**Finding a crystal with a given formation energy among crystals that contain molybdenum**

We had 9 crystals that contain molybdenum and wanted one with a formation energy of -0.46 eV/atom, give or take 0.09 eV/atom. Each candidate took its own PBEsol calculation in VASP 6.6.1, one after the other.

From earlier calculations we already had the mean nearest-neighbour distance of each candidate, listed below.

| candidate | mean nearest-neighbour distance (Å) |
|---|---|
| W3Mo2Si10 (C2/m) | 2.5899 |
| BaWMoO6 (P312) | 2.0302 |
| VMoN2 (Imm2) | 2.1000 |
| TaMo3 (R-3m) | 2.7360 |
| W2Mo (I4/mmm) | 2.7257 |
| W5Mo (Cmmm) | 2.7256 |
| HfW2MoO8 (P2/m) | 1.9761 |
| W2MoC3 (Cm) | 2.1857 |
| TiMoC2 (R-3m) | 2.1470 |

We relied on a trend from earlier results for crystals that contain molybdenum: a larger mean nearest-neighbour distance mostly came with a higher formation energy.

Our first calculation was for VMoN2 and gave a formation energy of -1.01 eV/atom.

Since the result was below the target, we moved to a larger mean nearest-neighbour distance and took W2MoC3 (2.1857 Å), which gave -0.23 eV/atom.

A straight line through the last two results put the target at a mean nearest-neighbour distance of about 2.1604 Å. Of the crystals left, TiMoC2 came nearest, with 2.1470 Å, and it gave -0.53 eV/atom.

So this was the crystal we had been looking for.